**Finding the pressure that gives TeSe5 (C2) a target band gap**

At which pressure does the band gap of TeSe5 (C2) reach 0.46 eV, within 0.03 eV? You answer this with PBE calculations in VASP 6.6.1. Only the settings 0, 1.5, 3 and 4.5 GPa are available for runs.

A first calculation at 0 GPa gives 0.79 eV. The first value is too high, and the setting behind it already lies at the edge of the range. The remaining candidates all lie on one side, and 1.5 GPa comes next. It yields 0.47 eV. That meets the target within the tolerance. The search ends here, after two runs.